## Selection by volume per atom from crystals of space group R-3m that contain palladium

This section searches 14 crystals of space group R-3m that contain palladium for a volume per atom of 12.23 Å³ ± 0.20 Å³. Calculations use PET-OMat-S in UPET 0.3.1, one candidate at a time.

Each candidate is listed with its known mean atomic mass.

| candidate | mean atomic mass (u) |
|---|---|
| LiAl2CuPd4 | 69 |
| NiPd | 83 |
| Li3PdOs3O8 | 55 |
| Ag3Pd3Sn2 | 110 |
| AuPd | 152 |
| Ni3Pd | 71 |
| Zn4CdAu2Pd | 109 |
| MnPdO2 | 48 |
| LiAl2AgPd4 | 74 |
| Cu3Pd2 | 81 |
| Co3Pd3Sn2 | 92 |
| Co2Ni4Pd | 66 |
| Co3Pd2 | 78 |
| Fe2CoPd | 69 |

In earlier results for crystals of space group R-3m that contain palladium, mean atomic mass and volume per atom mostly rise together: a higher mean atomic mass means a larger volume per atom. This informs which candidate is tried.

LiAl2AgPd4 is calculated first. Result: 14.65 Å³. This is too high, so a crystal with a lower mean atomic mass is next: MnPdO2, with 48 u. It gives 12.30 Å³. The crystal sought has been found, after two runs.